# Searching films with (0001) faces that contain rhodium for a wanted work function

Using Quantum ESPRESSO with PBEsol, candidates from 12 films with (0001) faces that contain rhodium are calculated one by one until the work function matches 4.86 eV within 0.03 eV.

The table below lists the mean nearest-neighbour distance of every candidate, taken from earlier calculations.

\begin{tabular}{lrrr}
\hline
candidate & crystal structure & film & mean nearest-neighbour distance (Å) \\
\hline
Rh3Si2(0001) & – & 10 Å, Rh at the surface & 2.3925 \\
PtRh2Si2(0001) & – & 10 Å, Pt at the surface & 2.3801 \\
PdRh(0001) & – & 9 Å, Pd at the surface & 2.6574 \\
Rh(0001) & – & 11 Å, Rh at the surface & 2.6401 \\
Rh3Ru2(0001) & – & 11 Å, Ru at the surface & 2.6113 \\
FeRh(0001) & – & 9 Å, Fe at the surface & 2.5428 \\
NiRh2Si2(0001) & – & 10 Å, Ni at the surface & 2.3466 \\
Pd2Rh3(0001) & – & 11 Å, Pd at the surface & 2.6661 \\
Rh2O3(0001) & R-3c & 4.6 Å & 1.9172 \\
CoRh2Si2(0001) & – & 10 Å, Co at the surface & 2.3537 \\
Co2Rh3(0001) & – & 11 Å, Co at the surface & 2.5390 \\
RhIr(0001) & – & 9 Å, Ir at the surface & 2.6490 \\
\hline
\end{tabular}

Earlier results for films with (0001) faces that contain rhodium show that those with a larger mean nearest-neighbour distance mostly have a larger work function, and this guides the choice.

1. Starting with PdRh(0001), the result is 5.22 eV.
2. The result is too high, so the search moves to a smaller mean nearest-neighbour distance. For Rh3Si2(0001), with 2.3925 Å, the value is 4.64 eV.
3. From a linear estimate based on the last two results, the target lies near a mean nearest-neighbour distance of 2.4930 Å. We take Co2Rh3(0001) (2.5390 Å) and get 4.85 eV.

That is within the tolerance, so this crystal is the answer, found after three runs.